InP (wurtzite): thickness of a film with (10-10) faces required for a given minimum direct gap

The thickness of a film with (10-10) faces at which the minimum direct gap of InP (wurtzite) equals 1.50 eV, to within 0.04 eV, is found by calculations in VASP with HSE03. The structures used here are those relaxed with PBE. Runs can be carried out at 3.6, 7.3, 10.9 and 14.5 Å and at no other setting.

A first calculation at 3.6 Å returns 2.26 eV. The first run lies at a limit of the range, and its result is too high. Only one direction is left. The run at 10.9 Å gives 1.51 eV. With 1.51 eV at 10.9 Å, the condition is fulfilled after two runs.